Which strain along [100] under uniaxial stress gives BN (Fmm2) a minimum optical phonon frequency of 754.9 cm⁻¹, to within 0.4 cm⁻¹? Calculations with LDA in CP2K are used to find out. Consider only -2.4, -1.2, 0, +1.2 and +2.4 %, since runs at any other setting are not possible here.

The run at +2.4 % returns 758.0 cm⁻¹. At the outermost setting the value is too high. The remaining candidates all lie on one side, and the next is 0 %. This run gives 755.0 cm⁻¹. The tolerance is satisfied, and the search is complete.